This search goes through 10 crystals that contain scandium to find one with a density of states near the Fermi level of 1.20 states/eV per atom within 0.04 states/eV per atom. The calculations use revPBE in SIESTA 5.4.2, one crystal at a time. Previous calculations have established the volume per atom of each candidate. These values are collected here.

\begin{tabular}{lrr}
\hline
candidate & structure & volume per atom (Å³) \\
\hline
ScAu2 & I4/mmm & 18.912 \\
MgSc2C2 & P-3m1 & 13.784 \\
ScGa2Ru & Heusler & 16.052 \\
ScTaC2 & R-3m & 11.895 \\
Sc2TiAgN4 & P-6m2 & 13.498 \\
Sc3HfN4 & Pm-3m & 11.654 \\
ScAl3 & Cu3Au type & 17.550 \\
ScZn2Ru & Heusler & 15.756 \\
ScInO3 & cubic perovskite & 13.665 \\
ScCd2Ru & Heusler & 19.133 \\
\hline
\end{tabular}

The choice of candidates is guided by earlier results for crystals that contain scandium, in which a larger volume per atom mostly came with a higher density of states near the Fermi level.

1. The first candidate is Sc2TiAgN4, and its density of states near the Fermi level comes out as 0.20 states/eV per atom.
2. Since the value is too low, the next candidate is ScCd2Ru, with a larger volume per atom of 19.133 Å³. Its result is 1.21 states/eV per atom.

Since this is within the tolerance of the target, no further crystals need to be examined.